**How the volume per atom of Pd (fcc) depends on biaxial strain in the (001) plane: status of the search**

My target is a volume per atom of 14.91 Å³ for Pd (fcc), with a tolerance of 0.01 Å³. I vary the biaxial strain in the (001) plane and calculate each setting with r2SCAN in VASP 6.6.1. Runs are possible only at -3, -2, -1 and 0 %, so the answer has to come from these settings.

My first calculation was at 0 %. The result is 14.99 Å³.

The value so far was too high. Since stretching a crystal usually gives it more volume, I moved to -1 %, on the side this points to, and obtained 14.92 Å³.

Since this is within the tolerance, no further runs were needed.